## Screening crystals of space group P6_3/mmc for a target minimum direct gap

The question is which of 13 crystals of space group P6_3/mmc has a minimum direct gap of 1.0 eV, within 0.1 eV. The minimum direct gap is calculated with MS2 in VASP, one candidate at a time. Here are the mean nearest-neighbour distances of the candidates, taken from calculations done before:

\begin{tabular}{lr}
\hline
candidate & mean nearest-neighbour distance (Å) \\
\hline
Si & 2.35 \\
MgWN2 & 2.13 \\
Li3As & 2.53 \\
BaLiBi & 3.15 \\
BaO & 2.60 \\
Li3Bi & 2.72 \\
C & 1.53 \\
BaLiAs & 2.92 \\
MgMoN2 & 2.13 \\
ScN & 2.16 \\
Li3P & 2.45 \\
PbS & 2.88 \\
BaLiSb & 3.09 \\
\hline
\end{tabular}

A rule of thumb from earlier work on crystals of space group P6_3/mmc: where the mean nearest-neighbour distance is larger, the minimum direct gap is mostly smaller. This guides the choice here.

The calculation for BaLiAs, the first candidate, gives 1.2 eV. To bring the value down, the next candidate needs a larger mean nearest-neighbour distance. That is BaLiSb, with 3.09 Å, which gives 1.1 eV. So this crystal is the one, found after two runs.